Among 11 crystals that contain antimony, one is sought whose density equals 5.233 g/cm³, to within 0.200 g/cm³. Candidates are calculated one after another with LDA, using VASP 6.6.1. Each candidate's mean atomic mass has been determined previously and is shown below.

```json
[
  {"candidate": "GaAlSb2", "structure": "R-3m", "mean atomic mass (u)": 85.1},
  {"candidate": "Al3SbP2", "structure": "P3m1", "mean atomic mass (u)": 44.1},
  {"candidate": "NiAuSnSb", "structure": "P3m1", "mean atomic mass (u)": 124.0},
  {"candidate": "Ba2InSbSe5", "structure": "Cmc2_1", "mean atomic mass (u)": 100.7},
  {"candidate": "In4Sb3N", "structure": "Amm2", "mean atomic mass (u)": 104.8},
  {"candidate": "Al2Ni4BiSb", "structure": "Pm", "mean atomic mass (u)": 77.4},
  {"candidate": "Al3In3Sb5P", "structure": "Cm", "mean atomic mass (u)": 88.8},
  {"candidate": "Ba3NaSbO6", "structure": "R-3c", "mean atomic mass (u)": 59.3},
  {"candidate": "SbI", "structure": "NiAs type", "mean atomic mass (u)": 124.3},
  {"candidate": "B4Sb3P", "structure": "P-43m", "mean atomic mass (u)": 54.9},
  {"candidate": "Nb3Sb", "structure": "Pm-3n", "mean atomic mass (u)": 100.1}
]
```

Among crystals that contain antimony, previous calculations indicate that a higher mean atomic mass generally accompanies a higher density. The search is directed accordingly.

The first calculation concerns NiAuSnSb and yields a density of 10.788 g/cm³.

The value lies above the target. The next candidate is therefore B4Sb3P, with a lower mean atomic mass of 54.9 u, and its calculation yields 5.751 g/cm³.

A linear estimate based on the last two calculations gives a mean atomic mass of approximately 47.8 u. The search continues with Al3SbP2, whose mean atomic mass of 44.1 u is the nearest available, and obtains 3.214 g/cm³.

Taken together with the guiding rule, the results place the mean atomic mass of the desired crystal between 44.1 u and 54.9 u, in keeping with the target of 5.233 g/cm³. No candidate yet to be examined has a mean atomic mass in this range, and the search therefore concluded without a result. Of the crystals computed, B4Sb3P came closest, with 5.751 g/cm³.